Using VASP with r2SCAN, we search for the pressure at which TaPbSe2 (P-6m2) reaches a mean nearest-neighbour distance of 2.683 Å, within 0.002 Å. Calculations are available only at the following settings: 0, 1, 2, 3 and 4 GPa.

The search begins at 0 GPa, where the result is 2.711 Å. The value so far is too high. Since pressure usually brings the atoms closer together, the next setting should lie on the side this indicates, so we try 1 GPa. It gives 2.701 Å.

A straight line through the last two runs reaches the target at about 2.8 GPa. The nearest available setting is 3 GPa, which gives 2.682 Å. That is close enough to 2.683 Å, and the search stops after three runs.